Which of 17 point defects in crystals that contain nitrogen has a defect formation energy of 2.096 eV, to within 0.300 eV? The defect formation energy is calculated with r2SCAN in VASP, one candidate at a time. From earlier calculations, the candidates have the following values of outward shift of the neighbours.

```
candidate	crystal structure	defect	mean outward shift of neighbours (Å)
Ti4C3N	Pm-3m	Ti vacancy (next to 6 C), cell of 31 atoms	0.049
AlGaAsN	P3m1	Al-on-Ga antisite, cell of 36 atoms	-0.084
TiW2CN2	P-6m2	W-on-Ti antisite, cell of 24 atoms	-0.012
Zr2Ti2CN3	R3m	N vacancy (next to 3 Ti and 3 Zr), cell of 31 atoms	0.060
ZrTi2CN2	I4mm	Ti vacancy (next to 4 C and 2 N), cell of 29 atoms	0.092
Zr3N4	I-43d	N vacancy, cell of 27 atoms	0.005
GaInN2	P3m1	In vacancy, cell of 35 atoms	0.065
Sc2Al3InN6	Cm	In-on-Al antisite (site 2 of 3), cell of 36 atoms	0.127
Nb3CN2	P-6m2	N-on-C antisite, cell of 24 atoms	0.005
ZrHf3C2N2	I4/mmm	Zr vacancy, cell of 31 atoms	0.091
TiNbN2	I4_1/amd	N vacancy, cell of 31 atoms	-0.034
TaN	WC type	N vacancy, cell of 35 atoms	0.010
TiMoN	P3m1	Ti-on-Mo antisite, cell of 27 atoms	-0.037
Ta4NbN5	P-6m2	Nb-on-Ta antisite (site 2 of 2), cell of 40 atoms	0.010
Ba3LiN	P6_3/mmc	Li vacancy, cell of 29 atoms	0.010
Hf4CN3	I4/mmm	Hf vacancy (next to 2 C and 4 N), cell of 31 atoms	0.086
ZrSi4GeN8	I-4	Ge-on-Si antisite, cell of 28 atoms	0.096
```

For point defects in crystals that contain nitrogen, earlier results link a larger outward shift of the neighbours with a higher defect formation energy in most cases. That trend steers the choice of candidate.

Starting with the Al-on-Ga antisite in AlGaAsN, the result is -1.254 eV. The result falls short. Choosing a larger outward shift of the neighbours leads to the W-on-Ti antisite in TiW2CN2 (-0.012 Å), which gives 2.413 eV. Linear estimate from the last two results: an outward shift of the neighbours of about -0.018 Å. The closest remaining candidate is the N vacancy in TiNbN2, at -0.034 Å. It gives 2.221 eV. The crystal matches the target of 2.096 eV, so no further crystals need checking.